Target density of AlCu (R-3m) and the strain along [0001] under uniaxial stress that yields it

We search for the strain along [0001] under uniaxial stress at which the density of AlCu (R-3m) reaches 5.524 g/cm³ within 0.004 g/cm³, using PW91 calculations in SIESTA. The available settings are limited to -1.2, 0, +1.2 and +2.4 %.

We start at 0 % and obtain 5.499 g/cm³. We know that stretching a crystal usually lowers its density. As the present value is too low, the search continues with -1.2 % and obtains 5.524 g/cm³. This value is within the tolerance, which ends the search.